We search 15 crystals that contain carbon for a Young's modulus of 153.37 GPa, allowing 10.00 GPa. The Young's modulus of each candidate is computed separately with PBEsol in the unnamed code. Earlier calculations already provide the formation energy for every candidate, listed here.

| candidate | structure | formation energy (eV/atom) |
|---|---|---|
| Hf2CN4 | P-3m1 | −1.18 |
| AlRuWC | P-6m2 | 0.04 |
| TiNbPC | P4/mmm | −0.61 |
| Nb4Ru2CN | P-3m1 | −0.50 |
| HfMo2SiC4 | P3m1 | 0.20 |
| Zr3NbC2N2 | R-3m | −1.39 |
| HfAlWC | P-6m2 | −0.41 |
| VMo7C4 | P3m1 | −0.20 |
| ZrWC | P3m1 | −0.39 |
| NbMoSiC | P3m1 | −0.26 |
| Nb2AlC | P6_3/mmc | −0.59 |
| Si3GeSnC | P1 | 0.22 |
| Ti3C2N | P-3m1 | −1.29 |
| Nb3AlC2 | P6_3/mmc | −0.64 |
| Ti3Al3C5 | P6_3/mmc | −0.51 |

For crystals that contain carbon, earlier results link a higher formation energy to a lower Young's modulus in most cases. Candidates are picked with this in mind.

The calculation for Nb4Ru2CN, the first candidate, yields a Young's modulus of 241.20 GPa.

This is too high, so the next candidate has a higher formation energy: VMo7C4, with −0.20 eV/atom. It gives 389.69 GPa.

With VMo7C4, the result moved away from the target despite its formation energy. The formation energy is therefore not all that counts, and we continue. To bring the value down, the next candidate has a higher formation energy. This is Si3GeSnC at 0.22 eV/atom, giving 156.01 GPa.

That meets the target of 153.37 GPa within the tolerance. The search ends here, after three runs.